The 10 sheets that contain hafnium considered here are calculated one at a time with PBEsol in the unnamed code, until one gives an in-plane Young's modulus of 60 N/m within 1 N/m.

For each candidate, the mean nearest-neighbour distance has already been calculated. The values are as follows.

```
candidate,mean nearest-neighbour distance (Å)
ZrHfP2Cl2,2.55
Hf3SeS5,2.54
HfTiSe4,2.57
HfPtTe2SeS,2.57
HfTiS4,2.44
ZrHf2Se6,2.66
ZrHf2SeS5,2.54
Hf4BrN4Cl3,2.28
HfTiTe4,2.78
ZrHfTe2SeS,2.67
```

Earlier results for sheets that contain hafnium show that those with a larger mean nearest-neighbour distance mostly have a lower in-plane Young's modulus. This guides the choice of candidate.

1. The first candidate is HfPtTe2SeS, with an in-plane Young's modulus of 39 N/m.
2. With the result below the target, HfTiS4 follows, having a mean nearest-neighbour distance of 2.44 Å, which is smaller. Its result is 80 N/m.
3. With the result above the target, Hf3SeS5 follows, having a mean nearest-neighbour distance of 2.54 Å, which is larger. Its result is 78 N/m.
4. The result exceeds the target. The next candidate is therefore ZrHfP2Cl2, whose mean nearest-neighbour distance is larger at 2.55 Å, and it yields 59 N/m.

As the value meets the target of 60 N/m within the tolerance, the search ends with this crystal.